The volume per atom across crystals that contain nickel: looking for a given value

Which of 14 crystals that contain nickel has a volume per atom of 12.7 Å³, within 0.2 Å³? To find out, I calculated the volume per atom for one candidate at a time. I used PBE in VASP.

The table below shows the known mean atomic mass of each candidate.

| candidate | structure | mean atomic mass (u) |
|---|---|---|
| NiCuPt | P3m1 | 105.8 |
| YNi5Sn | Pnma | 71.6 |
| HfCrNi2B2 | P-62m | 61.6 |
| Tm3Mn2Ni11C2 | Cmmm | 71.5 |
| MnGaNiPt | F-43m | 94.6 |
| Ni8Si3Ge | Pm | 52.2 |
| Fe6Ni5Pt | P4/mmm | 68.6 |
| La2Ni3Cu9As7 | P-6 | 73.8 |
| Fe2NiCuPt4 | P4/mmm | 126.8 |
| Co9Ni12W2B6 | Fm-3m | 57.5 |
| Ni4WMo3 | P-6m2 | 88.3 |
| Lu2Ga8Ni | P4/mmm | 87.9 |
| V9Ni2P4 | P4/mbm | 46.7 |
| Co2Ni8PdPt | Pm | 74.1 |

The choice of candidate follows earlier results. For crystals that contain nickel, the mean atomic mass and the volume per atom mostly rise together.

The first crystal to be calculated is MnGaNiPt. It gives 13.8 Å³. Since the value is too high, the search moves to a lower mean atomic mass. The next candidate is Lu2Ga8Ni, with 87.9 u. It gives 17.8 Å³. For Lu2Ga8Ni, the value went further from the target. This does not fit the rule of thumb. The mean atomic mass alone does not decide the result. I continued the search. Since the value is too high, the search moves to a lower mean atomic mass. The next candidate is V9Ni2P4, with 46.7 u. It gives 12.7 Å³. This crystal meets the target. No further candidates need to be checked.